**Determination of the share of Mg replaced by Be at which MgC2 (rutile) attains a prescribed band gap**

The aim is to find the share of Mg replaced by Be that brings the band gap of MgC2 (rutile) to 2.06 eV, within 0.02 eV. This is done by a sequence of calculations with rVV10 in VASP. The settings open to calculation are restricted to 0, 25, 50, 75 and 100 %.

The starting point is 75 %, for which 2.00 eV is found.

This falls short of the target, but one run alone does not reveal how the value responds to the setting. A second run at 25 % gives 2.49 eV.

The target lies between the results at 25 % and 75 %, so the next run is made at 50 %, between the two. It gives 2.10 eV.

Neither 50 % nor 75 % gives a result within the tolerance, even though these two neighbouring settings bracket the target of 2.06 eV. The closer of the two is 50 %, with 2.10 eV. By linear interpolation, the target would be met at about 60 %.